The question is which biaxial strain in the (001) plane brings the maximum zone-centre phonon frequency without LO shift of HfO2 (I4_1/amd) to 669 cm⁻¹, within 3 cm⁻¹. Runs with PBEsol in VASP 6.6.1 are used to find it. Only the settings -1, -0.5, 0, +0.5 and +1 % are accessible in the calculations.

A first calculation is made at +0.5 %. It yields 644 cm⁻¹. This value is too low. A single run does not show which way to go, so a second run is made at +1 %. It gives 631 cm⁻¹. A linear estimate puts the target at roughly −0.46 %. The nearest setting, −0.5 %, gives 669 cm⁻¹. The result meets the target of 669 cm⁻¹ within the tolerance. No further run is needed, and the search ends after three runs.